This brief looks for the biaxial strain in its plane at which SnPbI6 (single layer) has a band gap of 1.792 eV, to within 0.020 eV. The calculations use GLLB-SC and are run with GPAW 26.7.0. Structural relaxation was done beforehand, with PBEsol. For reference, the available settings are 0, +1.2, +2.4 and +4.8 %, and no others.

We begin at 0 %, which gives 1.686 eV.

Since the first run already used the outermost setting and fell short, only one side of the range is left to try. With +1.2 %, the value comes out at 1.805 eV.

That is close enough to the target of 1.792 eV, and the search stops here.